To find the strain along [111] under uniaxial stress giving AlIn3P4 (P-43m) a band gap of 1.093 eV (tolerance 0.005 eV), a series of PBEsol calculations was run in CP2K. Permitted settings for the runs: -3, -2, -1 and 0 %.

Run 1 at -1 % gives 1.067 eV. This is below the target. Since one run does not show which direction to take, a second run is made at -3 %. It gives 1.000 eV. A straight line through the last two runs reaches the target at about -0.2 %. The nearest available setting is 0 %, which gives 1.090 eV. The result is within the tolerance, so no further runs are needed. Total: three runs.